We want the pressure at which the lattice parameter a of SiO2 (P3_121) reaches 4.48 Å, within 0.03 Å. PBE calculations in Quantum ESPRESSO 7.5 answer this. Our data set gives results at 0, 5, 10 and 20 GPa only.

We start at 0 GPa. The result is 5.02 Å. Physics points the way here: pressure usually shortens the lattice parameters. With the value too high, we pick 5 GPa. The result is 4.81 Å. The last two runs give a linear estimate of about 12.9 GPa. We choose 10 GPa, the closest setting, and find 4.67 Å. Fit a straight line to the last two points. It predicts the target at about 16.8 GPa. At 20 GPa, the nearest setting, we obtain 4.46 Å. We are within the tolerance now, and the search stops after four runs.